The question addressed here is which of 11 crystals that contain bismuth has a bulk modulus of 42.06 GPa, within 3.00 GPa. The bulk modulus is calculated with PET-OMat-S in UPET 0.3.1, one candidate at a time. The following table lists the mean nearest-neighbour distance of the candidates, taken from earlier calculations.

<table>
<tr><th>candidate</th><th>mean nearest-neighbour distance (Å)</th></tr>
<tr><td>GaIn2Bi3 (I-4m2)</td><td>2.90</td></tr>
<tr><td>TaPb2BiS6 (C2/m)</td><td>2.58</td></tr>
<tr><td>LaMnBiO (P4/nmm)</td><td>2.68</td></tr>
<tr><td>NaBiTe2 (P3m1)</td><td>2.98</td></tr>
<tr><td>Cr2BiSb (P-6m2)</td><td>2.78</td></tr>
<tr><td>Al3Ga3BiAs5 (P3m1)</td><td>2.51</td></tr>
<tr><td>BaHfBiSb (R3m)</td><td>3.11</td></tr>
<tr><td>TaNbBi2 (Cm)</td><td>2.88</td></tr>
<tr><td>Hf3Ru3BiAsP (P-6)</td><td>2.57</td></tr>
<tr><td>KPbBi (Imma)</td><td>3.53</td></tr>
<tr><td>Ga2InBiAs2 (P3m1)</td><td>2.61</td></tr>
</table>

The choice is guided by earlier results for crystals that contain bismuth, in which those with a larger mean nearest-neighbour distance mostly have a lower bulk modulus.

The first crystal calculated is NaBiTe2, with the result 15.03 GPa.

Since the value is too low, a candidate with a smaller mean nearest-neighbour distance follows, namely LaMnBiO with 2.68 Å. The calculation gives 43.91 GPa.

This crystal is therefore the one sought, and the search ends.